Setting the biaxial strain in the (11-20) plane for a target density in Ge (P6_3/mmc)

For Ge (P6_3/mmc), the goal is a density of 5.142 g/cm³, with a tolerance of 0.020 g/cm³. The setting to vary is the biaxial strain in the (11-20) plane, and each run is an r2SCAN calculation in VASP 6.6.1. The available runs cover 0, +1.5, +3 and +4.5 % and nothing in between.

The search opens at 0 %, where the result is 5.289 g/cm³. It is known that stretching a crystal usually lowers its density. With the current value too high, the search moves to +3 % and obtains 5.028 g/cm³. A straight line through the last two runs reaches the target at about +1.7 %. The nearest available setting is +1.5 %, which gives 5.155 g/cm³. This result falls inside the tolerance, and the search stops here.